This search goes through 9 films that contain aluminium to find one with a surface energy of 1.346 J/m², within 0.060 J/m². The surface energy is calculated with rigid-ion Morse in LAMMPS 22 Jul 2025, one candidate at a time. Here is the mean nearest-neighbour distance of every candidate, taken from earlier calculations:

| candidate | crystal structure | film | mean nearest-neighbour distance (Å) |
|---|---|---|---|
| Al2O3(11-20) | R3m | 4.5 Å | 1.7343 |
| Al4GeO8(001) | C2/m | 22.8 Å | 1.7527 |
| CaAl2O4(010) | P2_1/m | 3.8 Å | 1.9116 |
| ScZnAlO4(11-20) | R3m | 4.9 Å | 1.8643 |
| ScAlCu2O4(11-20) | P-3m1 | 6.0 Å | 1.8595 |
| Al2SiGeO7(010) | Cm | 7.8 Å | 1.6963 |
| AlCuO2(11-20) | P6_3/mmc | 5.7 Å | 1.7881 |
| Li5AlO4(010) | Pmmn | 9.6 Å | 1.8321 |
| ScAlMgO4(11-20) | R3m | 6.5 Å | 1.8916 |

Among films that contain aluminium, those with a larger mean nearest-neighbour distance have mostly shown a lower surface energy in earlier results. That rule guides the choice here.

As a first try, Al2SiGeO7(010) gives 2.412 J/m². That is too high, so next is a crystal with a larger mean nearest-neighbour distance: Li5AlO4(010), at 1.8321 Å. It gives 1.025 J/m². A straight line through the last two results puts the target at a mean nearest-neighbour distance of about 1.8007 Å. Among the crystals left, AlCuO2(11-20) comes nearest (1.7881 Å), and it gives 1.336 J/m². This crystal matches the target, which ends the search after three runs.